# Finding the pressure that gives Mg2Zn5O7 (R3m) its target lattice parameter c

We want the pressure at which the lattice parameter c of Mg2Zn5O7 (R3m) comes to 53.998 Å, give or take 0.080 Å. Calculations with PBEsol in Quantum ESPRESSO 7.5 should tell us. The settings available for runs are 0, 4, 8, 12 and 16 GPa, and only those.

First up is 0 GPa, giving 55.130 Å. So far the result is too high. We know that pressure usually shortens the lattice parameters, so that points to 4 GPa as the next setting. It gives 54.627 Å. A linear estimate from the last two points puts the target near 9.0 GPa, so we run the closest setting, 8 GPa, and get 54.178 Å. The step helped but did not reach the target, so the next run goes further, to 12 GPa. It comes out at 53.768 Å. Bottom line: no available setting meets the tolerance. The results for neighbours 8 GPa and 12 GPa sit on either side of 53.998 Å. The nearer one is 8 GPa, at 54.178 Å, and a straight-line fit between the two reaches the target at about 9.8 GPa.